The question is at which biaxial strain in the (010) plane the mean nearest-neighbour distance of Zn3Ag3Sn2 (Pm) reaches 2.734 Å, within 0.001 Å. Calculations with r2SCAN in VASP 6.6.1 are used to answer it. It should be recorded that runs were possible at -0.5, 0, +0.5 and +1 % and at no other settings.

Starting at 0 %, the calculation yielded 2.736 Å.

Since the value so far is too high and stretching a crystal usually moves its atoms apart, the search continued with -0.5 %. This run gave 2.734 Å. The target is thus met within the tolerance, and the search concludes.